**Searching crystals that contain gallium for a target minimum optical phonon frequency**

The aim is to find, among 11 crystals that contain gallium, a crystal with a minimum optical phonon frequency of 203.23 cm⁻¹, accepted within 7.00 cm⁻¹. Each candidate is calculated separately with PBEsol, using VASP. Before the search begins, the volume per atom of each candidate is taken from earlier calculations and listed in the table that follows.

| candidate | volume per atom (Å³) |
|---|---|
| AlGaCu2O4 (Pnnm) | 10.437 |
| Al4GaSb2P3 (R3m) | 23.703 |
| GaAlN2 (I-42d) | 10.914 |
| Ga4SbN3 (Amm2) | 15.594 |
| ScGaB2N4 (P-42m) | 8.909 |
| Ga4InSb4P (I-4) | 27.609 |
| CaLiGaP2 (I-4m2) | 18.031 |
| LuGa2InO6 (P-3m1) | 11.644 |
| Ga5InAs6 (P3m1) | 23.604 |
| Sc2GaInN4 (P2/m) | 11.134 |
| GaTlSe2 (I4/mcm) | 25.263 |

Among crystals that contain gallium, a larger volume per atom has mostly gone with a lower minimum optical phonon frequency in earlier results. This trend guides the choice of candidates. The search begins with Al4GaSb2P3, which gives 37.16 cm⁻¹. Since the value is too low, a candidate with a smaller volume per atom is chosen next. This is ScGaB2N4, whose volume per atom is 8.909 Å³, and its result is 206.15 cm⁻¹. This value matches 203.23 cm⁻¹ within the tolerance, so this crystal is the one that was looked for.